Goal: an elastic constant C11 of 127.7 GPa, within 4.0 GPa, among 11 crystals that contain sulfur. Candidates are calculated singly with PBE+D3(BJ) in the unnamed code.

From earlier calculations, the candidates have the following volumes per atom:

```
candidate  structure  volume per atom (Å³)
As4Te3S3         R3m                 23.19
Nb2SeS3         P3m1                 19.41
ReSeS            R3m                 17.84
In4TeSeS2       P3m1                 29.07
Al2SeS         P-3m1                 22.96
PtPbS4         P-3m1                 20.15
NbWTeS3         P3m1                 19.23
NbWTe2S2       P-6m2                 21.02
CeSO            P3m1                 19.39
Al4Se3S         P3m1                 23.77
TaS2       CdI2 type                 18.55
```

For crystals that contain sulfur, earlier results link volume per atom and elastic constant C11: where the volume per atom is larger, the elastic constant C11 is mostly lower. This trend guides the choice.

For the first candidate, Nb2SeS3, the result is 169.7 GPa.

The result is too high. With a larger volume per atom of 22.96 Å³, Al2SeS is next and gives 101.4 GPa.

Linear estimate for the volume per atom: about 21.59 Å³. The nearest remaining candidate, NbWTe2S2 at 21.02 Å³, gives 127.4 GPa.

This is the crystal sought. It was found after three runs.